Adjusting the share of Se replaced by S to reach a target band gap in GaSe (R3m)

At which share of Se replaced by S does the band gap of GaSe (R3m) reach 0.69 eV? We allow a tolerance of 0.04 eV and find the answer with rVV10 calculations in the unnamed plane-wave code. Only the following settings are open to us for calculations: 0, 25, 50, 75 and 100 %. Any answer must come from one of these.

As a starting point we choose 75 %, and the calculation gives 0.91 eV. So far the value is too high. To learn which way to move, we need a second point, and we take it at 25 %. The result is 0.52 eV. A linear estimate from the last two runs puts the target at about 47 %. The nearest setting we can use is 50 %, which gives 0.69 eV. That result lies within the tolerance, and we can stop here. The search took three runs.